Among 10 crystals that contain scandium, the one with an effective hole mass of 1.96 mₑ, within 0.06 mₑ, is sought. Candidates are calculated one after another with SCAN, using VASP 6.6.1. The structures used here had been relaxed previously with a separate method, PBE. For each candidate, the band gap has been determined in earlier calculations:

<table>
<tr><th>candidate</th><th>structure</th><th>band gap (eV)</th></tr>
<tr><td>Y2Sc3GaN6</td><td>Cm</td><td>0.87</td></tr>
<tr><td>ScFeBi2O6</td><td>R3</td><td>1.83</td></tr>
<tr><td>ScAl3In2N6</td><td>Cm</td><td>2.03</td></tr>
<tr><td>YSc2N3</td><td>Immm</td><td>0.42</td></tr>
<tr><td>ScInO3</td><td>R3c</td><td>3.16</td></tr>
<tr><td>YScAlN3</td><td>C2/m</td><td>0.79</td></tr>
<tr><td>Sc3Al3In2N8</td><td>Cm</td><td>2.27</td></tr>
<tr><td>Sc2GaInO6</td><td>Cm</td><td>3.34</td></tr>
<tr><td>Y2Sc3AlN6</td><td>Cm</td><td>0.70</td></tr>
<tr><td>ScAlSb2</td><td>R3m</td><td>1.06</td></tr>
</table>

Among crystals that contain scandium, earlier calculations indicate that those with a larger band gap generally also have a larger effective hole mass, and the selection was made on this basis.

Starting with YSc2N3, the calculated value is 0.37 mₑ. This result is too low, so a crystal with a larger band gap is taken next: Sc3Al3In2N8, with 2.27 eV. It gives 0.51 mₑ. The result lies below the target, so Sc2GaInO6, whose band gap is larger at 3.34 eV, is calculated next. It yields 3.18 mₑ. A linear estimate from the last two results places the target near a band gap of 2.85 eV. The closest remaining candidate is ScInO3 (3.16 eV), which gives 1.93 mₑ. Its value lies within the tolerance, and it is thus the crystal sought.